**Finding a crystal with a chosen band gap among crystals of space group Cmcm**

Among 9 crystals of space group Cmcm, one with a band gap of 4.31 eV (tolerance 0.10 eV) is sought. Each candidate is calculated separately, PBE0 in VASP 6.6.1. Geometry relaxation was done separately, with r2SCAN. The mean atomic mass is already known for every candidate:

| candidate | mean atomic mass (u) |
|---|---|
| BaSe3 | 93.6 |
| CsCu2Cl3 | 61.1 |
| MgVO3 | 24.6 |
| CrPO4 | 24.5 |
| C | 12.0 |
| VCdO3 | 42.3 |
| TaVO5 | 44.6 |
| AlIn3Te4 | 110.2 |
| GaIn3Te4 | 115.6 |

In earlier results for crystals of space group Cmcm, mean atomic mass and band gap mostly move in opposite directions: a higher mean atomic mass goes with a smaller band gap. The next candidate is chosen on that basis. Starting with VCdO3: 3.82 eV. To bring the value up, CrPO4 is chosen for its lower mean atomic mass (24.5 u). Result: 4.36 eV. That is within the tolerance around the target of 4.31 eV, so this crystal is the answer. The search took two runs.